ZrHfTi2Si4 (Pm): mean nearest-neighbour distance against biaxial strain in the (010) plane

Runs with PBEsol in GPAW are used to find the biaxial strain in the (010) plane at which ZrHfTi2Si4 (Pm) reaches a mean nearest-neighbour distance of 2.529 Å. A deviation of up to 0.001 Å is accepted. The settings available for runs are 0, +0.75, +1.5 and +2.25 %, and no others.

A run at 0 % comes first. It gives 2.524 Å. So far the result is too low. Since stretching a crystal usually moves its atoms apart, the next run uses +1.5 %. The result is 2.534 Å. Drawing a straight line through the last two results gives about +0.75 %. The nearest setting we can use is +0.75 %. There the value is 2.529 Å. The result lies within the tolerance. No further runs are needed.